# Biaxial strain in the (010) plane as a means to set the Fermi velocity of MgW (Cmmm)

The aim here is to find the biaxial strain in the (010) plane that gives MgW (Cmmm) a Fermi velocity of 5.11 ×10⁵ m/s, within 0.01 ×10⁵ m/s. All runs use PBEsol, in SIESTA 5.4.2. Runs are available only at -3, -2, -1 and 0 %.

The first run, at 0 %, gives 5.02 ×10⁵ m/s.

The opening run used the extreme setting at one end. Its result was too low. So the search moves inward to −1 %. This gives 5.11 ×10⁵ m/s.

This lies close enough to the target of 5.11 ×10⁵ m/s. The search stops after two runs.